# Screening crystals of space group P4mm that contain aluminium by Young's modulus

The question was which of 8 crystals of space group P4mm that contain aluminium has a Young's modulus of 172.05 GPa, within 6.00 GPa. The Young's modulus had to be calculated with PET-MAD-S 1.6 in UPET for one candidate at a time.

From earlier calculations, the formation energy of every candidate is already known. The values are as follows.

| candidate | formation energy (eV/atom) |
|---|---|
| TiTaAlRh | -0.45 |
| Ti3Al11W2 | -0.31 |
| TiAlIrRu | -0.99 |
| ScAl2GaN4 | -1.28 |
| Ti3Nb2Al11 | -0.42 |
| NbAlPtRu | -0.70 |
| Ca4AlBi | -0.50 |
| TiTaAlRu | -0.37 |

For crystals of space group P4mm that contain aluminium, earlier results indicate that the Young's modulus is mostly lower where the formation energy is higher. The choice of candidates followed this.

The first candidate was Ca4AlBi, for which the Young's modulus came out as 42.12 GPa. This value is too low. A lower formation energy was called for, so I chose TiAlIrRu, at -0.99 eV/atom, which gave 285.78 GPa. From a linear estimate through the last two results, a formation energy of about -0.76 eV/atom would be needed. The nearest candidate left was NbAlPtRu, at -0.70 eV/atom, giving 177.00 GPa. This crystal is therefore the one sought, found after three runs.